To establish the pressure that gives LiInO (P4/mmm) a mean nearest-neighbour distance of 2.0893 Å (tolerance 0.0030 Å), a series of PET-MAD-S 1.6 calculations was performed with UPET. Runs are available at 0, 2.5, 5, 7.5 and 10 GPa and at no other settings.

An initial calculation at 10 GPa returned 2.0802 Å. The next setting, 5 GPa, was selected on physical grounds: the value so far was too low, and pressure usually brings the atoms closer together. This run gave 2.1107 Å. The last two results, joined by a straight line, point to about 8.5 GPa. A calculation at the nearest available setting, 7.5 GPa, gave 2.0947 Å. No setting met the tolerance. The target of 2.0893 Å lies between the results for 7.5 GPa and 10 GPa, which are neighbouring settings, but neither result is close enough. The nearer of the two is 7.5 GPa, with 2.0947 Å, and linear interpolation between them places the target at about 8.4 GPa.

For reference, the runs described above are summarised below in chronological order.

| pressure (GPa) | mean nearest-neighbour distance (Å) |
|---|---|
| 10 | 2.0802 |
| 5 | 2.1107 |
| 7.5 | 2.0947 |